Calculations with PBEsol in VASP 6.6.1, done one candidate at a time, are used to find which of 16 crystals of space group Amm2 has a mean nearest-neighbour distance of 2.8950 Å within 0.0300 Å. Each candidate's mean atomic mass, known beforehand, is given in the following table.

```
candidate	mean atomic mass (u)
BaB3C5	26
Hf2In3Au3	162
MnCu4HgGe2Te8	105
HfNbSi4	64
NaTa2AgO6	59
Ga3InSbAs3	84
RhMo7	97
Ni2Pd4Sn3	100
La2AuSi3Ge3	86
Zn3Ni10Si3	54
LuYInNi2	99
Ba2Zr2Te3Se3	108
Nb2Mo2Si5Ge3	61
Mg3CdTe4	87
TiTaAl2	71
Ag3Sn4	114
```

For crystals of space group Amm2, earlier results show that the mean nearest-neighbour distance is mostly larger where the mean atomic mass is higher. This rule guides which candidate comes next.

1. A first calculation, for Ni2Pd4Sn3, yields 2.5967 Å.
2. Since the result falls short of the target, Ba2Zr2Te3Se3 follows, its mean atomic mass being higher at 108 u. The result is 2.9143 Å.

This is the crystal the search was looking for, found after two runs.